We look for a crystal with a lattice parameter a of 6.521 Å, within 0.040 Å, among 11 crystals with the half-Heusler structure. Candidates are calculated one at a time with MACE-MPA-0, using MACE 0.3.16. Below is a table of the candidates and their known mean atomic mass.

```
candidate  mean atomic mass (u)
NiMoSi                    60.91
MnPtAs                   108.31
ScAuSn                   120.21
YPdBi                    134.77
YNiSb                     89.79
TiCuMo                    69.12
LiInGe                    64.80
TiNiGe                    59.73
YHF                       36.30
TiFeSb                    75.16
TiFeSn                    74.14
```

The selection is guided by a trend seen in earlier results for crystals with the half-Heusler structure: a higher mean atomic mass mostly comes with a larger lattice parameter a. A first calculation for LiInGe gives a lattice parameter a of 6.369 Å. The result is below the target. We therefore move to a crystal with a higher mean atomic mass, namely TiFeSb (75.16 u), which gives 5.935 Å. The result for TiFeSb moved away from the target, against the rule of thumb, so the mean atomic mass does not settle the matter on its own. The search continues. Since the value is too low, the next choice is MnPtAs, with a higher mean atomic mass of 108.31 u. The result is 6.012 Å. That is too low. A candidate with a higher mean atomic mass is needed, so YPdBi (134.77 u) comes next and gives 6.732 Å. From the last two results, a straight line reaches the target at a mean atomic mass of roughly 127.02 u. The remaining candidate closest to this is ScAuSn, at 120.21 u, and it gives 6.532 Å. The result lies within the tolerance, which makes this the crystal the search set out to find.